## Finding the pressure at which CsReO4 (I4_1/amd) attains a chosen volume per atom

The aim here is to find at which pressure the volume per atom of CsReO4 (I4_1/amd) comes to 21.42 Å³, within 0.20 Å³. I answer this with PBEsol calculations in VASP 6.6.1. Calculations can be carried out only at the following settings: 0, 2, 4, 6 and 8 GPa.

The initial calculation at 6 GPa resulted in 17.69 Å³. Given that pressure lowers the volume per atom, and that the value so far was too low, the appropriate next setting was 4 GPa. At this setting I found 18.44 Å³.

I continued in the same direction to 0 GPa, as the last step had not gone far enough. This yielded 21.30 Å³. This is close enough to 21.42 Å³ to fall within the tolerance, so no further runs were needed.